The aim here is to find the biaxial strain in the (001) plane for which Mg2SO (P4/mmm) has a band gap of 4.69 eV, within 0.01 eV, using HSE06@PBE calculations in GPAW. The geometries were taken from a preceding relaxation with PBEsol. Runs are limited to -1, -0.5, 0, +0.5 and +1 %, and no intermediate settings are available.

The first run, at +0.5 %, gives 4.59 eV.

This is too low, and a single run does not show which way to go, so a second run is made at 0 %. It gives 4.62 eV.

A straight line through the last two runs reaches the target at about -1.17 %. The nearest available setting is -1 %, which gives 4.68 eV.

This lies within the tolerance, and the search is complete after three runs in total.